Calculations with r2SCAN in VASP 6.6.1 are run on 13 crystals of three elements, one after the other, until one has an effective hole mass of 1.1 mₑ within 0.1 mₑ. Before these calculations, all structures had been relaxed with rev-vdW-DF2.

Earlier calculations give the band gap for each candidate. These values are listed below.

```
candidate         band gap (eV)
Sc4CdTe7 (P-3m1)          0.540
GePbO2 (Cm)               1.737
Cd2PI (P3m1)              0.427
InPO3 (R3m)               1.368
Ni2BrCl3 (C2/m)           1.746
In2PCl (P-6m2)            0.884
GeSnS2 (Pmc2_1)           1.123
ZrSn2S6 (P-3m1)           1.264
PbTiO3 (P4mm)             2.083
Sc4PbTe7 (P-3m1)          0.663
CrSiTe3 (R-3)             0.678
MgPbO2 (Amm2)             1.009
ZrPtS4 (P2/m)             0.817
```

The choice is guided by earlier results for crystals of three elements. In these, the effective hole mass is mostly larger where the band gap is larger. First candidate: GePbO2. Result: 2.2 mₑ. The result exceeds the target. We move to Sc4PbTe7, with a smaller band gap of 0.663 eV, and get 0.4 mₑ. A linear estimate from the last two results gives a band gap of about 1.081 eV. The closest remaining candidate is GeSnS2 (1.123 eV), which gives 0.6 mₑ. The result falls short of the target. We move to InPO3, with a larger band gap of 1.368 eV, and get 1.0 mₑ. This crystal matches the target. No further candidates are needed.